Tuning the minimum direct gap of WMoO6 (Cmm2) through the strain along [100] under uniaxial stress

Which strain along [100] under uniaxial stress brings the minimum direct gap of WMoO6 (Cmm2) to 1.267 eV, within 0.020 eV? vdW-DF-C09 calculations in SIESTA give the answer. Before these calculations, the crystal structures had been relaxed with PBE. Calculations can be done at -1, 0, +1 and +2 % and at no other settings.

The search starts at 0 %, which gives 1.011 eV. Too low. One run gives no direction, so the second is at +2 %, giving 1.275 eV. With this result inside the tolerance, the search is complete. An interpolation between runs gives about +1.94 % for exactly 1.267 eV.